**Adjusting pressure to reach a target mean nearest-neighbour distance in SiGe (P3m1)**

For SiGe (P3m1), the pressure is varied until the mean nearest-neighbour distance comes to 2.3981 Å within 0.0020 Å, with each run calculated by PBE in GPAW. We can run the calculations at 0, 1, 2, 3 and 4 GPa, and at no other settings.

The search begins at 0 GPa, which gives 2.4074 Å. The value so far is too high. Because pressure usually brings the atoms closer together, the next run uses 2 GPa, which gives 2.3883 Å.

Following a linear estimate from the last two results, the target lies near 1.0 GPa, so the next run is at 1 GPa. It gives 2.3976 Å. Being within the tolerance, this result concludes the search.

All of the runs mentioned above appear in the following table, in the order they were carried out.

| pressure (GPa) | mean nearest-neighbour distance (Å) |
|---|---|
| 0 | 2.4074 |
| 2 | 2.3883 |
| 1 | 2.3976 |